Our task concerns LaMnGe (P4/nmm). We look for the strain along [001] under uniaxial stress at which its density of states near the Fermi level is 0.819 states/eV per atom, within 0.004 states/eV per atom. The calculations use PBEsol and run in VASP 6.6.1. Only the following settings can be chosen for a run: -2, -1, 0, +1 and +2 %.

Our starting point is +1 %. There the calculation gives 0.801 states/eV per atom. The value falls short of the target. To learn which way to go, we need another point. At 0 % we obtain 0.821 states/eV per atom. This is within the tolerance. So the search stops here.